The question is which of 10 crystals that contain arsenic has a density of states near the Fermi level of 0.155 states/eV per atom, within 0.007 states/eV per atom. The density of states near the Fermi level is calculated for one candidate at a time with GFN1-xTB in tblite 0.8.0. The table below lists one value per candidate. That value is the volume per atom, taken from earlier calculations.

| candidate | structure | volume per atom (Å³) |
|---|---|---|
| AlB4As5 | Fmm2 | 15.916 |
| AlB3As2N2 | R3m | 11.020 |
| B5As2N3 | R3m | 8.841 |
| B5As4N | R3m | 11.774 |
| GaB3As2N2 | Cm | 12.966 |
| GaB3As2N2 | R3m | 11.272 |
| AuB3As3 | Pm | 18.459 |
| B3SbAs2N2 | P3m1 | 12.119 |
| B2AsN | R3m | 9.725 |
| B4AsN3 | Imm2 | 10.321 |

For crystals that contain arsenic, the volume per atom and the density of states near the Fermi level tend to rise together. A larger volume per atom usually means a higher density of states near the Fermi level. The search uses this pattern.

The first candidate is AlB3As2N2. Its density of states near the Fermi level comes out as 0.037 states/eV per atom. This is below the target. The next candidate should have a larger volume per atom. The choice is GaB3As2N2 (Cm) (12.966 Å³), which gives 0.157 states/eV per atom. With this result the search is complete after two runs. This crystal is the answer.